Finding the strain along [001] under uniaxial stress that brings SnO2 (rutile) to a chosen band gap

To find where the band gap of SnO2 (rutile) comes to 3.434 eV, within 0.020 eV, we vary the strain along [001] under uniaxial stress and calculate each setting with PBE0@PBE in GPAW 26.7.0. All calculations start from crystal structures that PBEsol has already relaxed. Only the settings -3, -1.5, 0, +1.5 and +3 % are available for calculation.

At +3 %, the calculation returns 3.261 eV. The search starts at an extreme setting, and the value there is too low. That leaves only one direction to go. Setting +1.5 % comes next and yields 3.367 eV.

Fitting a straight line to the last two runs, we expect the target at about +0.6 %. The run at 0 %, the nearest setting, returns 3.476 eV. No setting meets the target. The neighbours 0 % and +1.5 % bracket 3.434 eV, but both miss it by more than the tolerance allows. Of the two, 0 % comes closest with 3.476 eV, and a straight line between them crosses the target near +0.6 %.

For reference, the table gathers all of these runs in the order they happened.

| strain (%) | band gap (eV) |
|---|---|
| 3 | 3.261 |
| 1.5 | 3.367 |
| 0 | 3.476 |